PBE calculations in the unnamed code locate the pressure that gives FeCo9 (Amm2) a density of 8.93 g/cm³, within 0.01 g/cm³. We can run calculations only at 0, 1.5, 3 and 6 GPa.

The first run, at 0 GPa, gives 8.89 g/cm³. The current result is too low, and pressure raises the density. The search therefore tries 3 GPa next and obtains 9.01 g/cm³. From the last two runs, a linear estimate gives about 1.0 GPa. The closest setting is 1.5 GPa, and it gives 8.95 g/cm³. No setting meets the tolerance. The target of 8.93 g/cm³ lies between the results for the neighbouring settings 0 GPa and 1.5 GPa, but neither result comes close enough. The nearer one is 1.5 GPa, with 8.95 g/cm³, and a straight line between the two results reaches the target at about 1.0 GPa.